Search over strain along [0001] under uniaxial stress for a target minimum direct gap in B6O (R-3m)

Using PBEsol in VASP, we searched for the strain along [0001] under uniaxial stress that brings the minimum direct gap of B6O (R-3m) to 1.89 eV, with a tolerance of 0.01 eV. Only the settings -4.5, -3, -1.5 and 0 % were available for runs, and no values between them have been computed.

The search opened with a run at 0 %, which gave 1.82 eV.

Since the first result was too low and had come from a setting at the edge of the range, every remaining candidate lay on a single side of it. The search moved to -3 %, and this run gave 1.89 eV. The result matches the target of 1.89 eV within the tolerance, and with two runs made the search was finished.